### Finding the biaxial strain in the (100) plane that gives NiPdSi2 (Pmn2_1) a target volume per atom

The aim of this search is to find the biaxial strain in the (100) plane at which the volume per atom of NiPdSi2 (Pmn2_1) reaches 13.52 Å³, within 0.01 Å³. The question is answered with PBE calculations in VASP 6.6.1. Runs can be carried out only at -3, -2, -1 and 0 %, so the answer has to be found among these settings.

Starting at 0 %, the calculation returns 13.71 Å³. Stretching a crystal usually gives it more volume, as is known from physics. With the current value too high, this fixes the side on which the next setting lies, and -2 % was therefore run. Its result was 13.52 Å³. The value now agrees with the target of 13.52 Å³ within the tolerance, and the search is complete after two runs.